**Finding the biaxial strain in the (001) plane that gives Sc2AlGaN4 (Cm) a target mean nearest-neighbour distance**

The question addressed here is what biaxial strain in the (001) plane gives Sc2AlGaN4 (Cm) a mean nearest-neighbour distance of 2.0367 Å, to within 0.0040 Å. Each step is a calculation with PBE, carried out in VASP. The available settings are limited to -4.5, -3, -1.5 and 0 %.

At -1.5 %, the starting point, the result is 2.1002 Å. It is known that stretching a crystal usually moves its atoms apart. As the value at this point was too high, -3 % was chosen next and returned 2.0691 Å. The last two runs, joined by a straight line, point to about -4.6 %. Taking the nearest available setting, -4.5 %, gives 2.0376 Å. That lies close enough to 2.0367 Å, and the search stops after three runs.